### Volume per atom of TaW2N3 (P-6m2) as a function of biaxial strain in the (0001) plane

At which biaxial strain in the (0001) plane does the volume per atom of TaW2N3 (P-6m2) reach 10.120 Å³, within 0.020 Å³? We answer this with calculations using PET-OMAD-S in UPET 0.3.1. Only the following settings can be used in a run: -2, -1, 0, +1 and +2 %.

Starting at +2 %, the calculation gives 10.529 Å³. The next run uses 0 % and gives 10.286 Å³. This choice follows from two facts: the value so far is too high, and stretching a crystal usually gives it more volume. The linear estimate from the last two runs is about -1.4 %. At -1 %, the nearest available setting, the result is 10.167 Å³. The target is not yet reached, but the direction is correct. The next setting is -2 %, which gives 10.044 Å³. Settings -2 % and -1 % bracket the target of 10.120 Å³, yet both results lie outside the tolerance, and no setting exists between them. The best available result is therefore 10.167 Å³, obtained with -1 %. Drawing a straight line between the two results gives about -1.4 % as the point where the target would be reached.